### Which biaxial strain in the (0001) plane gives NaLiNb2O6 (R3) the wanted strain normal to the plane

I looked for the biaxial strain in the (0001) plane at which the strain normal to the plane of NaLiNb2O6 (R3) comes to 0.474 %, within 0.080 %, using PBE in VASP. The available settings for runs are -1.6, -0.8, +0.8 and +1.6 %, and no others.

Run one, at +0.8 %: -0.384 %. The value so far is too low. Since a crystal that is stretched in a plane usually gets thinner across it, the next run was -1.6 %, which gave 0.895 %.

The linear estimate from the last two runs is about -0.81 %. The closest setting available is -0.8 %, giving 0.423 %. That is within the tolerance of the target, so the search ends here.